The task is to find, among 10 films that contain phosphorus, one with an ionisation energy of 4.34 eV within 0.07 eV. Each candidate is calculated in turn with r2SCAN in VASP 6.6.1. The mean nearest-neighbour distance of each candidate is known from earlier calculations:

| candidate | crystal structure | film | mean nearest-neighbour distance (Å) |
|---|---|---|---|
| BiPO4(001) | Cmcm | 10.8 Å | 1.6656 |
| Al2AsP(11-20) | R3m | 5.9 Å | 2.3596 |
| TaP(110) | I4_1md | 8.3 Å | 2.4710 |
| CaZn2P2(11-20) | P-3m1 | 8.0 Å | 2.4733 |
| Al2GaAs2P(010) | Imm2 | 11.9 Å | 2.3877 |
| OsP2(010) | Pnnm | 5.9 Å | 2.2401 |
| Al3Ga3Sb2As3P(010) | Cm | 12.3 Å | 2.4454 |
| Ga5As3P2(100) | Imm2 | 7.9 Å | 2.3660 |
| AlInP2(110) | I-42d | 4.0 Å | 2.3426 |
| Al2InPN2(11-20) | P3m1 | 3.5 Å | 1.9153 |

Among films that contain phosphorus, a larger mean nearest-neighbour distance has mostly gone with a lower ionisation energy in earlier results, so the search uses this as a guide.

1. The first candidate is Al2AsP(11-20), with an ionisation energy of 5.65 eV.
2. To bring the value down, CaZn2P2(11-20) is taken next, since its mean nearest-neighbour distance is larger (2.4733 Å). The result is 4.35 eV.

Since this result meets the target within the tolerance, this crystal is the answer.